I looked for the share of Si replaced by Ge that brings the distance to the site's neighbours of Pt2Si (P-62m) to 2.5450 Å, within 0.0006 Å, using HISS in the unnamed code and trying one setting after another. I should add that I can only run the calculations at 0, 5.56, 11.11 and 16.67 % and at nothing in between.

To begin with I tried 5.56 %, which gave 2.5427 Å.

Since the result was too low and one point alone gives no direction, I added a run at 16.67 %, which came out at 2.5448 Å.

Since this lies within the tolerance, the search was complete after two runs.